**Biaxial strain in the (001) plane and the mean nearest-neighbour distance of Al2Os (I4/mmm)**

Calculations with PET-OMAD-S in UPET 0.3.1 show at which biaxial strain in the (001) plane the mean nearest-neighbour distance of Al2Os (I4/mmm) comes to 2.623 Å, within 0.003 Å. The calculations can be done at -1.6, -0.8, 0, +0.8 and +1.6 % only.

At -0.8 %, the first run yields 2.589 Å. A value that is too low calls for a change of setting. Since stretching a crystal usually moves its atoms apart, the change went toward 0 %. This gave 2.602 Å. The last two runs suggest, on a straight line, about +1.29 %. So the next run is at +1.6 %, the nearest setting. It gives 2.628 Å. The runs at 0 % and +1.6 % bracket the target. So we try +0.8 %, which lies between them. The result is 2.615 Å. Between the neighbouring settings +0.8 % and +1.6 %, the result passes the target of 2.623 Å. Neither result is within the tolerance. The closest value is 2.628 Å, from +1.6 %. A straight line between the two points meets the target at about +1.29 %.

The table below lists all runs in the order they were made.

| strain (%) | mean nearest-neighbour distance (Å) |
|---|---|
| -0.8 | 2.589 |
| 0 | 2.602 |
| 1.6 | 2.628 |
| 0.8 | 2.615 |